Zn4S3O (P3m1): adjusting biaxial strain in the (0001) plane to reach a wanted strain normal to the plane

At what biaxial strain in the (0001) plane does the strain normal to the plane of Zn4S3O (P3m1) come to −0.6 %, within 0.2 %? Calculations with PBE+D3(BJ) in SIESTA will settle this. It is worth stating the constraint explicitly: the only settings available for runs are -2, -1, +1 and +2 %.

The first calculation is done at +2 %. It gives −1.5 %. The value so far is too low. Since a crystal that is stretched in a plane usually gets thinner across it, the next setting should lie on the side this indicates, and so we take −1 %, which gives 0.7 %.

From a linear estimate based on the last two runs, the target should lie near +0.8 %. The run at +1 %, as close as the settings allow, gives −0.7 %. This result is within the tolerance, so the search is finished.